## Reaching a target density in LaAlO3 (R-3c) by adjusting the pressure

Using r2SCAN in the unnamed plane-wave code, we look for the pressure that brings the density of LaAlO3 (R-3c) to 6.66 g/cm³, with a tolerance of 0.06 g/cm³. The available settings are limited to -2, 0, 9 and 60 GPa.

At 0 GPa, the first calculation yields 6.51 g/cm³. Our current value is too low, and pressure raises the density. The search therefore moves to 60 GPa, which gives 7.91 g/cm³. A straight line through the last two runs reaches the target at about 6.4 GPa. The nearest setting available is 9 GPa, which gives 6.79 g/cm³. Here the search finds no suitable setting. Neighbours 0 GPa and 9 GPa give results on either side of 6.66 g/cm³, and both are outside the tolerance. The best we can do is 9 GPa, at 6.79 g/cm³. Interpolating in a straight line between the two results, the target would be reached at about 4.8 GPa.